Search among sheets that contain sulfur for a given electron affinity

Out of 8 sheets that contain sulfur, I want one whose electron affinity comes to 5.043 eV within 0.050 eV. The calculations use rVV10 in Quantum ESPRESSO 7.5, and I do them for one candidate at a time. All structures used here had already been relaxed with PBE+D3(BJ).

For each candidate, the band gap is known from earlier calculations:

| candidate | form | band gap (eV) |
|---|---|---|
| PtS2 | 4 layers | 0.427 |
| Sb2S3 | 2 layers | 1.033 |
| MoS2 | single layer | 1.790 |
| WS2 | single layer | 1.944 |
| HfSeS | 4 layers | 0.630 |
| Mo2Se3S | 2 layers | 0.955 |
| WMoS4 | single layer | 1.794 |
| SnS2 | parallel, S over a deeper S | 1.449 |

Earlier results for sheets that contain sulfur show that those with a larger band gap mostly have a smaller electron affinity. This relation guides the choice among the candidates.

1. For WS2, the first candidate, I get 3.872 eV.
2. Since the result is below the target, I picked a crystal with a smaller band gap: Mo2Se3S, at 0.955 eV. It gives 4.005 eV.
3. Below the target, so next comes PtS2, whose band gap is smaller at 0.427 eV. It gives 5.045 eV.

That matches the target of 5.043 eV, and the search ends after three runs.